For Ti3VO8 (P-4m2), we look for the pressure at which the lattice parameter c comes to 9.52 Å, within 0.02 Å. Each run is a calculation with RPBE in SIESTA 5.4.2. Calculations are available only at the following settings: 0, 2.5, 5 and 7.5 GPa.

The first run, at 0 GPa, gives 9.75 Å.

The value so far is too high. Since pressure usually shortens the lattice parameters, the next setting should lie on the side this indicates, so we try 5 GPa. It gives 9.52 Å.

The result lies within the tolerance, so no further runs are needed.